Calculations with PET-MAD-S 1.6+D3(BJ), carried out in UPET, are used to find the pressure that brings the density of Sn3SeS5 (P3m1) to 4.697 g/cm³, within 0.010 g/cm³. Runs exist for 0, 0.5, 1 and 1.5 GPa only.

The search begins at 1 GPa, with a result of 4.835 g/cm³. So far the result is too high, and pressure raises the density. The search therefore moves to 0.5 GPa, which gives 4.769 g/cm³. A straight line through the last two runs reaches the target at about -0.05 GPa. The nearest available setting is 0 GPa, which gives 4.699 g/cm³. Here the result is close enough to 4.697 g/cm³ to fall within the tolerance, which ends the search.